## AlAs (zinc blende): biaxial strain in the (110) plane needed for a given mean nearest-neighbour distance

For AlAs (zinc blende), the question is which biaxial strain in the (110) plane gives a mean nearest-neighbour distance of 2.462 Å within 0.002 Å. Each run is an r2SCAN calculation in VASP. Calculations are available only at -1.6, -0.8, 0, +0.8 and +1.6 %.

At −1.6 %, the starting point, the result is 2.432 Å. The current result is too low, and stretching a crystal usually moves its atoms apart. The search therefore moves to 0 %. This gives 2.458 Å. Since the last step fell short in the right direction, the search moves on to +0.8 %. The result is 2.463 Å. The result meets the target of 2.462 Å within the tolerance. The search is complete. Exactly 2.462 Å would lie at about +0.640 %, interpolated between the runs.